At which pressure does ZnTe (wurtzite) have a lattice parameter c of 6.90 Å, within 0.02 Å? This is determined with PBEsol calculations in VASP. Calculations can be set up at 0, 1.5, 3 and 6 GPa and at no other settings.

Run 1 is at 0 GPa: 7.05 Å. The value is too high. Since pressure usually shortens the lattice parameters, the next run uses 1.5 GPa, which gives 6.99 Å.

The last two runs, joined by a straight line, meet the target at roughly 3.8 GPa. The next run is at 3 GPa: 6.93 Å. The step moved toward the target but fell short, so 6 GPa is next: 6.84 Å. Look at 3 GPa and 6 GPa. No other setting lies between them. The target of 6.90 Å falls between their results. But both results miss the tolerance. So the search ends with 3 GPa as the closest, at 6.93 Å. Drawing a straight line between the two results gives about 4.0 GPa.

The following table summarizes each run in the sequence in which it was carried out.

| pressure (GPa) | c (Å) |
|---|---|
| 0 | 7.05 |
| 1.5 | 6.99 |
| 3 | 6.93 |
| 6 | 6.84 |